Search over biaxial strain in the (0001) plane for a given minimum direct gap of NaLiNb2O6 (R3)

The question addressed here is at which biaxial strain in the (0001) plane the minimum direct gap of NaLiNb2O6 (R3) comes to 4.075 eV, allowing a deviation of 0.007 eV. Calculations with PBE, run in VASP, are used to answer it. Because runs are possible only at -1.6, -0.8, 0, +0.8 and +1.6 %, any setting outside this list lies beyond what the data set can address.

At -0.8 %, the starting point, the calculation yields 4.054 eV.

The result is too low, but one run cannot show which way the setting should change, so the next calculation is done at +0.8 %. It gives 3.990 eV.

Drawing a straight line through the two most recent results puts the target at about -1.32 %. The closest setting that can be used is -1.6 %, which gives 4.073 eV.

The run at -1.6 % gives 4.073 eV, which meets the target of 4.075 eV. In all, three runs were needed.